Problem: determine the biaxial strain in the (001) plane that gives Si (diamond) a volume per atom of 20.690 Å³ ± 0.040 Å³. Method: PBE, as run in ABINIT. Only the settings 0, +1, +2 and +3 % can be computed.

At 0 %, the starting point, the result is 20.450 Å³. Result so far: too low. Physical basis for the next step: stretching a crystal usually gives it more volume. Next setting: +1 %, giving 20.707 Å³. The result lies within the tolerance of the target value, and the search stops after two runs.